Basal-plane Drude plasma energy of Rh (fcc) as a function of biaxial strain in the (001) plane

This memo describes a search for the biaxial strain in the (001) plane at which Rh (fcc) has a basal-plane Drude plasma energy of 10.12 eV, with a tolerance of 0.01 eV. The calculations use PBEsol in the unnamed code. Calculations are available only at the following settings: -1.6, -0.8, +0.8 and +1.6 %.

The search begins at -0.8 %, which gives 10.26 eV.

With the value too high and only one run available, the correct direction is unknown. A run at -1.6 % gives 10.32 eV.

Using a linear estimate from the last two runs, the target lies at about +1.07 %. The nearest available setting, +0.8 %, gives 10.18 eV.

A linear estimate from the last two runs places the target near +1.83 %. The run is therefore made at +1.6 %, the closest available setting, and gives 10.12 eV.

This satisfies the tolerance, and the search is concluded.